Determination of the strain along [0001] under uniaxial stress at which GaInO3 (P6_3/mmc) reaches a specified electronic permittivity

This entry records the search for the strain along [0001] under uniaxial stress at which the electronic permittivity of GaInO3 (P6_3/mmc) reaches 4.547, within 0.004. Each run is a PBEsol calculation performed in VASP 6.6.1. Calculations are available only at the following settings: -1.5, 0, +1.5 and +3 %.

The search begins at -1.5 %, where the result is 4.523. At the extreme setting used first, the value was too low. This leaves only the settings on one side to be tried. The run at +1.5 % gives 4.574. The straight line defined by the last two runs meets the target at approximately -0.1 %. The next run is therefore made at 0 %, the nearest available setting, giving 4.545. This is close enough to the target of 4.547 to satisfy the tolerance. The search therefore ends, having required three runs.